**Pressure as a control parameter for the band gap of CF4 (C2/c)**

The question addressed here is the pressure needed for the band gap of CF4 (C2/c) to reach 9.15 eV within 0.03 eV. It is answered by rVV10 calculations run in VASP 6.6.1. Calculations are available only at 0, 1, 2, 3 and 4 GPa.

The search starts at 2 GPa, where the result is 9.29 eV. The result lies above the target. To find out which way to move, a second run is made at 1 GPa, giving 9.16 eV. With this result inside the tolerance, the search is complete.